Out of 9 crystals of space group P3m1 that contain phosphorus, I looked for one with a Young's modulus of 78.39 GPa, within 4.00 GPa. Each candidate was calculated in turn using PET-OMAD-S in UPET. For each of the candidates, the volume per atom is known from previous calculations. These values are given below.

| candidate | volume per atom (Å³) |
|---|---|
| AlIn2BiP2 | 26.940 |
| Al2GaSb2P | 25.752 |
| Al3AsPN | 17.515 |
| AlGa5In2P8 | 21.452 |
| AlB3P4 | 13.386 |
| AlGa2P3 | 20.233 |
| Al2Ga4P3N3 | 15.093 |
| AlIn5Sb4P2 | 30.348 |
| GaBP2 | 15.511 |

Among crystals of space group P3m1 that contain phosphorus, previous results show that the Young's modulus is mostly lower where the volume per atom is larger, so the choice was guided by the volume per atom. The first candidate is AlB3P4, and its Young's modulus comes out as 208.63 GPa. Since the result is too high, I moved to AlIn2BiP2, whose volume per atom is larger at 26.940 Å³, and this gives 41.90 GPa. The last two results give a linear estimate of about 23.974 Å³ for the volume per atom. Among those left, Al2GaSb2P comes nearest at 25.752 Å³, and its result is 76.16 GPa. As this falls within the tolerance, this crystal is the one sought, and no further crystals were examined.